In this section, 14 tin vacancies in crystals that contain tin were searched for one with a defect formation energy of 1.71 eV to within 0.40 eV. The runs were made one after another with MACE-MPA-0 in MACE 0.3.16.

Values of the outward shift of the neighbours, known for each candidate from earlier work, are given in the table below.

| candidate | crystal structure | defect | mean outward shift of neighbours (Å) |
|---|---|---|---|
| SiGeSnN4 | Pm | Sn vacancy (site 1 of 2), cell of 27 atoms | 0.7 |
| Sn2SeS3 | Imm2 | Sn vacancy (next to 4 S and 2 Se), cell of 23 atoms | 0.1 |
| SiGeSn2O8 | Cmmm | Sn vacancy, cell of 23 atoms | 0.1 |
| CaSn2Pb | P2/m | Sn vacancy (site 3 of 4), cell of 23 atoms | 0.0 |
| SiGe2Sn | Pm | Sn vacancy (site 1 of 3), cell of 23 atoms | −0.4 |
| TiSn3S8 | R-3m | Sn vacancy, cell of 23 atoms | −0.2 |
| Si3Ge5Sn2 | I-4m2 | Sn vacancy, cell of 29 atoms | −0.5 |
| TiSn3O8 | Cmmm | Sn vacancy (site 2 of 2), cell of 23 atoms | 0.1 |
| SnC | P6_3mc | Sn vacancy (site 2 of 2), +0.8% biaxial strain in the (0001) plane, cell of 31 atoms | 0.2 |
| SiSn3O8 | C2/m | Sn vacancy (site 2 of 2), cell of 35 atoms | 0.1 |
| Ge5Sn | P3m1 | Sn vacancy, cell of 23 atoms | −0.4 |
| Cd2Sn2Sb3P | C2 | Sn vacancy, cell of 31 atoms | −0.7 |
| Zr5CuSn3 | P6_3/mcm | Sn vacancy, cell of 35 atoms | 0.0 |
| La5Sn3 | P6_3/mcm | Sn vacancy, cell of 31 atoms | 0.0 |

In choosing among the candidates, use was made of earlier results for tin vacancies in crystals that contain tin: those with a larger outward shift of the neighbours had mostly shown a higher defect formation energy. A first calculation, for the Sn vacancy in Si3Ge5Sn2, gave a defect formation energy of 1.27 eV. As the value was below the target, the Sn vacancy in SiGe2Sn was calculated next, having a larger outward shift of the neighbours, −0.4 Å. It gave 1.36 eV. It was thus the crystal that had been looked for, with a result matching the target of 1.71 eV.